Which strain along [001] under uniaxial stress gives NiSi (Pmmn) the density we want?

Calculations with r2SCAN, run in VASP, are used here to find the strain along [001] under uniaxial stress that brings the density of NiSi (Pmmn) to 6.42 g/cm³ within 0.01 g/cm³. Runs are possible at -4.5, -3, -1.5 and 0 %, and at no other settings.

To begin with, a calculation at 0 % yields 6.36 g/cm³.
It is well established that stretching a crystal usually lowers its density. Given that the current value is too low, -1.5 % is the natural next choice, and it yields 6.39 g/cm³.
Going by a straight line through the last two runs, the target should be near -3.0 %. The nearest setting, -3 %, produces 6.42 g/cm³.
That is within the tolerance, so the search ends after three runs.

Here are all of those runs side by side, in the order in which they were carried out.

```
strain (%)  density (g/cm³)
0                      6.36
-1.5                   6.39
-3                     6.42
```